## Selection among crystals that contain rubidium by mean nearest-neighbour distance

Problem: from 11 crystals that contain rubidium, find a crystal with a mean nearest-neighbour distance of 2.18 Å (tolerance 0.05 Å). The mean nearest-neighbour distance is computed with PBE in Quantum ESPRESSO for one candidate at a time. The mean atomic mass of each candidate is already known and listed below.

| candidate | mean atomic mass (u) |
|---|---|
| RbSnI3 (cubic perovskite) | 116.98 |
| RbBiO2 (R-3m) | 81.61 |
| RbNaNbSe2 (P3m1) | 71.86 |
| RbLaIrO4 (I4mm) | 68.66 |
| RbNaH2O2 (Pm) | 23.75 |
| RbLaO2 (R-3m) | 64.09 |
| RbRu2SbO6 (P4/mmm) | 50.54 |
| RbNbO3 (cubic perovskite) | 45.27 |
| Rb2Se (antifluorite) | 83.30 |
| RbRu2Ge2 (Fddd) | 86.57 |
| RbKGeF6 (P3m1) | 34.58 |

The choice is guided by a trend seen in earlier results for crystals that contain rubidium: where the mean atomic mass is higher, the mean nearest-neighbour distance is mostly larger.

We start with RbNaH2O2, which gives 1.50 Å.

The result is below the target. The next candidate should have a higher mean atomic mass, and RbNbO3 (mean atomic mass 45.27 u) gives 2.20 Å.

Its result lies within the tolerance, so this is the crystal that was looked for.